I search 12 crystals that contain magnesium for a formation energy of -0.77 eV/atom, within 0.07 eV/atom. Each candidate gets its own PET-MAD-S 1.6 calculation in UPET.

The mean nearest-neighbour distance of each candidate is known from earlier calculations and appears in the table below.

```
candidate,mean nearest-neighbour distance (Å)
Mg3SeS2 (P31m),2.469
MgZnSe2 (R-3m),2.687
Mg2Zn2HgSe5 (I-4m2),2.520
Mg2SeS (Cm),2.484
MgZnTeSe (P3m1),2.586
MgHF (half-Heusler),2.103
Mg2Hg2TeSe3 (Cm),2.637
Mg14AlGa (P-6m2),3.103
BaCaY2Mg8 (P3m1),3.249
Cs2MgZnF6 (Fm-3m),2.267
Na2Mg2SbAs (Pccm),2.863
MgPbSe2 (R-3m),2.858
```

The choice follows a trend from earlier results for crystals that contain magnesium: a larger mean nearest-neighbour distance mostly comes with a higher formation energy. MgPbSe2 goes first, at -1.04 eV/atom. The value is too low. Next is Na2Mg2SbAs, with a larger mean nearest-neighbour distance of 2.863 Å, and it gives -0.72 eV/atom. It falls within the tolerance, so this crystal is the one, found after two runs.